## Adjusting biaxial strain in the (001) plane to reach a specified volume per atom in TiNbMo2 (Imm2)

Which biaxial strain in the (001) plane gives TiNbMo2 (Imm2) a volume per atom of 16.423 Å³, to within 0.020 Å³? This is determined by calculations with rev-vdW-DF2 in CP2K. No settings other than 0, +0.8, +1.6 and +2.4 % can be run.

A first calculation at +1.6 % yields 16.535 Å³.

Stretching a crystal usually gives it more volume. With the value too high, +0.8 % is the next setting, and it yields 16.432 Å³.

That meets the target of 16.423 Å³. Search complete.